This search went through 12 crystals of space group P3m1 that contain carbon to find one with a density of states near the Fermi level of 0.317 states/eV per atom, within 0.010 states/eV per atom, with the density of states near the Fermi level obtained for each candidate in turn from rev-vdW-DF2 calculations in Quantum ESPRESSO 7.5.

Earlier calculations had given the volume per atom for every candidate. The values were as follows.

| candidate | volume per atom (Å³) |
|---|---|
| Hf2Ge2SnC | 21.265 |
| Si3GeSnC3 | 14.246 |
| Zr2Ge2SnC | 21.760 |
| Ge2SnC | 19.146 |
| Ti2Ge2SnC | 18.921 |
| GeSn2C3 | 15.296 |
| Si3Ge2PbC2 | 16.531 |
| Si5GeC4 | 12.588 |
| Si3Sn2Pb2C3 | 18.781 |
| HfC | 14.154 |
| Ge2SnPb2C | 25.337 |
| Si4GeC3 | 13.372 |

The choice of the next candidate followed earlier results for crystals of space group P3m1 that contain carbon, in which a larger volume per atom was mostly accompanied by a higher density of states near the Fermi level.

The search began with Si5GeC4. Its density of states near the Fermi level was calculated as 0.197 states/eV per atom.

The result was below the target, and we moved to a larger volume per atom with GeSn2C3 (15.296 Å³), which gave 0.252 states/eV per atom.

Drawing a straight line through the last two results gave a volume per atom of about 18.496 Å³ for the target. We chose Si3Sn2Pb2C3, whose volume per atom of 18.781 Å³ was nearest among those left, and obtained 0.323 states/eV per atom.

This crystal met the requirement, and no further candidates were checked.